Among 10 crystals of space group Cmcm, one is sought whose minimum direct gap equals 0.87 eV within 0.20 eV. Each candidate is calculated in turn with HSE06 in VASP. The atomic positions and cell shapes were optimized in advance with another method, r2SCAN. The table lists each candidate together with its mean atomic mass, which is already known.

\begin{tabular}{lr}
\hline
candidate & mean atomic mass (u) \\
\hline
VInO4 & 38.29 \\
MgSO4 & 20.06 \\
CdSO4 & 34.74 \\
Si & 28.09 \\
VAlO4 & 23.65 \\
BiSbSe4 & 107.77 \\
Ge & 72.63 \\
TaVO5 & 44.56 \\
CuAgS & 67.83 \\
VGaO4 & 30.78 \\
\hline
\end{tabular}

Earlier results for crystals of space group Cmcm show that those with a higher mean atomic mass mostly have a smaller minimum direct gap. This guides the choice of candidates.

Starting with Si, the search obtains a minimum direct gap of 1.14 eV.

The result lies above the target, so the search turns to CdSO4, whose mean atomic mass of 34.74 u is higher. Its calculated value is 5.42 eV.

The value for CdSO4 runs against the expected trend and lies further from the target. Other factors besides the mean atomic mass play a part, and the search continues. Since the result is above the target, a crystal with a higher mean atomic mass is chosen next. This is Ge, whose mean atomic mass is 72.63 u, and its result is 0.83 eV.

Since this result is within the tolerance of the target value, the search among the candidates is complete.